The uniaxial stress of RbVBr3 (P6_3/mmc) should come to −0.41 GPa, within 0.04 GPa. The question is which strain along [1-100] under uniaxial stress achieves this, and r2SCAN calculations in VASP settle it. The calculations could be run only at -1.5, -0.75, +0.75 and +1.5 %.

We start at +1.5 %. The result is 0.38 GPa. The result is too high. Basic physics says that more stretching needs more tensile stress. This makes −0.75 % the sensible next setting. It returns −0.20 GPa. Drawing a straight line through the last two results points to about −1.56 %. The closest setting we can use is −1.5 %. It gives −0.42 GPa. The value falls within the tolerance. With three runs, the search is complete.